Among 11 crystals of three elements, a crystal is sought whose elastic constant C33 equals 83.4 GPa to within 20.0 GPa. Candidates are calculated one after the other with PET-OMAD-S+D3(BJ) in UPET.

The following table lists the mean nearest-neighbour distance of the candidates, taken from earlier calculations.

```
candidate         mean nearest-neighbour distance (Å)
Si5SnC6 (P3m1)                                 1.8905
Zr3Si3N8 (P-6)                                 1.8231
YInN2 (I4_1/amd)                               2.2829
Si7SnC8 (R3m)                                  1.8847
ZnHgSe2 (P3m1)                                 2.4857
Al2TeSe (R3m)                                  2.5292
ScGa5N6 (P3m1)                                 1.9484
Al5AsP4 (R3m)                                  2.3555
GaAlSb2 (P-4m2)                                2.6234
MgZnSe2 (R3m)                                  2.4461
AlGa2As3 (P3m1)                                2.4282
```

For crystals of three elements, earlier results indicate that the elastic constant C33 is mostly lower where the mean nearest-neighbour distance is larger. The choice of the next candidate follows this.

1. The first candidate is YInN2, whose elastic constant C33 comes out as 334.9 GPa.
2. With the value too high, GaAlSb2 is chosen next for its larger mean nearest-neighbour distance of 2.6234 Å. Its result is 78.8 GPa.

This crystal is therefore the one sought, and the search ends.